The task in this entry is to find the pressure at which the volume per atom of HfGeO4 (I4_1/a) comes to 10.349 Å³, with a tolerance of 0.040 Å³. I use r2SCAN in GPAW. Only the settings 0, 5, 10 and 20 GPa are open to calculation.

A first calculation at 10 GPa yields 9.969 Å³. So far the result is too low. It is known that pressure lowers the volume per atom. This points me to 0 GPa, and that run gives 10.354 Å³. With this value inside the tolerance, the search is complete after two runs. Interpolation between the runs puts exactly 10.349 Å³ at about 0.13 GPa.